The study searches 13 crystals that contain indium for one with a band gap of 0.4 eV, within 0.1 eV. We compute the band gap for one candidate after another, using HSE06 in the unnamed code. We take the crystal structures as relaxed with r2SCAN and do not relax them again.

The known mean atomic mass of all candidates appears in the table below.

| candidate | mean atomic mass (u) |
|---|---|
| GaInO3 (R-3c) | 47 |
| In2CuAuS4 (I-4) | 77 |
| GaIn4Sb3As2 (Cm) | 104 |
| AlIn2N3 (Immm) | 50 |
| In3Ni2Au (Cmmm) | 110 |
| La2Sc2Ga2InN7 (Imm2) | 51 |
| GaIn5N6 (P31m) | 61 |
| GaInAs2 (R3m) | 84 |
| In2AuPd2 (P3m1) | 128 |
| Lu2Sc2Ga2InN7 (Imm2) | 57 |
| HfIn2CdO6 (P-6m2) | 62 |
| In5Sb4As (R3m) | 114 |
| In4AgAu (P4/mmm) | 127 |

The search draws on earlier results for crystals that contain indium, in which the band gap is mostly smaller where the mean atomic mass is higher.

In5Sb4As comes first and gives 0.0 eV.

The value falls short, so we move to GaIn4Sb3As2, with a lower mean atomic mass of 104 u. It returns 0.2 eV.

Since the value lies below the target, we choose a lower mean atomic mass and calculate In2CuAuS4 (77 u), which gives 0.8 eV.

Too high. The next candidate, GaInAs2, has a higher mean atomic mass (84 u) and yields 0.4 eV.

With this result the search finds its crystal and stops after four runs.